For MnFeNiPt (Pmmm) we seek the biaxial strain in the (001) plane that brings its density to 12.127 g/cm³, allowing a tolerance of 0.020 g/cm³. The calculations are run with PBEsol in VASP 6.6.1. Runs are available at 0, +1, +2 and +3 % only, so the answer must be sought among these settings.

Starting at 0 %, the result is 12.350 g/cm³. As the current value is too high and stretching a crystal usually lowers its density, the search moves to +2 %. This gives 12.117 g/cm³.

This lies within the tolerance, so we are finished after two runs. Interpolated between the runs, the setting for exactly 12.127 g/cm³ comes out at about +1.91 %.